Finding the biaxial strain in the (001) plane that gives AlIn3P4 (P-43m) its target in-plane stress

The question for AlIn3P4 (P-43m) is at which biaxial strain in the (001) plane its in-plane stress reaches 1.2 GPa, within 0.2 GPa. We answer it with r2SCAN calculations in the unnamed plane-wave code. Keep in mind that the calculations can only be done at -2.4, -1.2, +1.2 and +2.4 %.

Starting point: +2.4 %, which gives 2.3 GPa. So far the result is too high. We know that more stretching needs more tensile stress, so that points to -1.2 % as the next setting. It gives -1.3 GPa. A linear estimate from the last two points puts the target near +1.3 %, so we run the closest setting, +1.2 %, and get 1.2 GPa. The search ends here, since this is within the tolerance. Total: three runs.

All of the runs mentioned so far are summarised below, in the sequence in which they were made.

| strain (%) | in-plane stress (GPa) |
|---|---|
| 2.4 | 2.3 |
| -1.2 | -1.3 |
| 1.2 | 1.2 |